Among 9 films with (10-10) faces, one with an ionisation energy of 4.8 eV, within 0.1 eV, is sought. The ionisation energy is calculated for one candidate after another with PBE in CP2K.

The mean nearest-neighbour distance of each candidate is known from earlier calculations and is listed below.

```json
[
  {"candidate": "PtTe2(10-10)", "crystal structure": "CdI2 type", "film": "3.5 Å", "mean nearest-neighbour distance (Å)": 2.686},
  {"candidate": "InN(10-10)", "crystal structure": "wurtzite", "film": "12.3 Å", "mean nearest-neighbour distance (Å)": 2.145},
  {"candidate": "InP(10-10)", "crystal structure": "wurtzite", "film": "3.6 Å", "mean nearest-neighbour distance (Å)": 2.526},
  {"candidate": "BP(10-10)", "crystal structure": "–", "film": "8 Å, B at the surface", "mean nearest-neighbour distance (Å)": 1.904},
  {"candidate": "AlN(10-10)", "crystal structure": "wurtzite", "film": "13.5 Å", "mean nearest-neighbour distance (Å)": 1.856},
  {"candidate": "ZnO(10-10)", "crystal structure": "wurtzite", "film": "11.4 Å", "mean nearest-neighbour distance (Å)": 1.947},
  {"candidate": "GaN(10-10)", "crystal structure": "wurtzite", "film": "5.6 Å", "mean nearest-neighbour distance (Å)": 1.869},
  {"candidate": "CdTe(10-10)", "crystal structure": "wurtzite", "film": "8.1 Å", "mean nearest-neighbour distance (Å)": 2.800},
  {"candidate": "HfSiO4(10-10)", "crystal structure": "P6_3mc", "film": "5.1 Å", "mean nearest-neighbour distance (Å)": 1.698}
]
```

For films with (10-10) faces, a larger mean nearest-neighbour distance has mostly been found together with a lower ionisation energy. The next candidate is chosen on this basis.

For GaN(10-10), taken first, the ionisation energy is found to be 5.8 eV.

This is too high, so a crystal with a larger mean nearest-neighbour distance is taken next: InN(10-10), with 2.145 Å. It gives 5.2 eV.

Since the target has been exceeded, PtTe2(10-10) is chosen for its larger mean nearest-neighbour distance of 2.686 Å, and it gives 4.8 eV.

This crystal matches the target of 4.8 eV, and the search is stopped.